We search for the pressure that brings the band gap of ZrGe2SnO6 (R3m) to 2.250 eV, allowing 0.010 eV, using LDA in CP2K. Calculations can be done at 0, 3, 6 and 9 GPa only, which sets the resolution of the answer.

We start at 0 GPa and obtain 2.213 eV. Run one was made at the edge of the available settings. Its value was too low, which leaves settings on one side only. Setting 6 GPa comes next and gives 2.317 eV.

The straight line through the last two results meets the target at roughly 2.1 GPa. Running at the nearest setting, 3 GPa, gives 2.284 eV. The search ends without a match. Settings 0 GPa and 3 GPa are neighbours, and their results enclose 2.250 eV, yet both fall outside the tolerance. Closest is 3 GPa at 2.284 eV. Linear interpolation puts the target near 1.6 GPa.